## Identification of a crystal with a given effective hole mass among crystals of four elements

The target is an effective hole mass of 2.5 mₑ, with a tolerance of 0.1 mₑ, and the candidates are 12 crystals of four elements. Their effective hole mass is calculated individually with revPBE in Quantum ESPRESSO. All calculations use structures relaxed beforehand with PBEsol.

For each candidate, the table below gives the band gap obtained in previous calculations.

```json
[
  {"candidate": "Sc3Al3In2N8", "structure": "Cm", "band gap (eV)": 1.700},
  {"candidate": "Al2InB2N5", "structure": "R3m", "band gap (eV)": 0.993},
  {"candidate": "YAl2GaN4", "structure": "P-42m", "band gap (eV)": 1.965},
  {"candidate": "Cs2TeI3Cl3", "structure": "R3m", "band gap (eV)": 1.954},
  {"candidate": "SrTi2PbO6", "structure": "P4mm", "band gap (eV)": 1.638},
  {"candidate": "TiGeN2O", "structure": "Cc", "band gap (eV)": 2.664},
  {"candidate": "AlGaB2N4", "structure": "P3m1", "band gap (eV)": 2.968},
  {"candidate": "LaAl2BiO6", "structure": "I-42m", "band gap (eV)": 2.671},
  {"candidate": "HfTiPb2O6", "structure": "P4/mmm", "band gap (eV)": 1.720},
  {"candidate": "YInSi2O7", "structure": "C2", "band gap (eV)": 3.892},
  {"candidate": "Rb2TeI3Cl3", "structure": "R3m", "band gap (eV)": 1.901},
  {"candidate": "Al2GaB2N5", "structure": "R3m", "band gap (eV)": 2.762}
]
```

The selection relies on a trend found earlier for crystals of four elements: a larger band gap mostly accompanies a larger effective hole mass.

Starting with Cs2TeI3Cl3, one obtains 1.6 mₑ. Being below the target, the result points to a crystal with a larger band gap. For AlGaB2N4, with 2.968 eV, the calculation gives 1.1 mₑ. Against the expected tendency, AlGaB2N4 lies further from the target than the previous candidate. The band gap is thus not the only factor, and the search goes on. Since the value is too low, the search moves to a larger band gap and takes YInSi2O7 (3.892 eV), which yields 2.5 mₑ. With this result the search among the crystals is complete, after three runs.